## Finding the pressure that gives La2H2C (I-4m2) a chosen lattice parameter a

The task: find the pressure at which La2H2C (I-4m2) has a lattice parameter a of 3.96 Å, within 0.02 Å. We calculate with PBEsol in SIESTA. Here the calculation accepts only a few settings, namely 0, 2, 4, 6 and 8 GPa.

Our first setting is 0 GPa. It gives 4.18 Å.

The value so far is too high. Since pressure usually shortens the lattice parameters, we move to 4 GPa, which gives 3.96 Å.

This is within the tolerance, so the search stops here.